The target is a volume per atom of 32.94 Å³ for AlGaInSb3 (P3m1), with a tolerance of 0.03 Å³. The setting varied is strain along [1-100] under uniaxial stress, and each point is calculated with PBE in SIESTA. The accessible settings are limited to -2, -1, 0, +1 and +2 %.

A first calculation at −2 % returns 32.31 Å³. Because stretching a crystal usually gives it more volume, a value that is too low points to 0 % as the next setting. That run gives 32.63 Å³. The last two runs, joined by a straight line, point to about +1.9 %. At +2 %, the nearest setting available, the result is 32.94 Å³. The tolerance is met, and the search concludes.